At which pressure does the volume per atom of ZnO (zinc blende) come to 11.417 Å³, within a tolerance of 0.040 Å³? Calculations with r2SCAN, carried out in VASP 6.6.1, are used to answer this. Runs were possible at 0, 3, 6, 9 and 12 GPa only, and the discussion below is confined to these settings.

As a starting point, the calculation at 3 GPa gives 11.643 Å³. At 9 GPa, the calculation gives 11.252 Å³. This setting was selected because the preceding value was too high and because pressure lowers the volume per atom. The straight line defined by the last two results crosses the target at roughly 6.5 GPa. The run at 6 GPa, the nearest setting, gives 11.438 Å³. With this result, the target of 11.417 Å³ is met within the tolerance, and the search concludes after three runs.

In summary, the complete sequence of runs is set out in the following table.

```
pressure (GPa)  volume per atom (Å³)
3                             11.643
9                             11.252
6                             11.438
```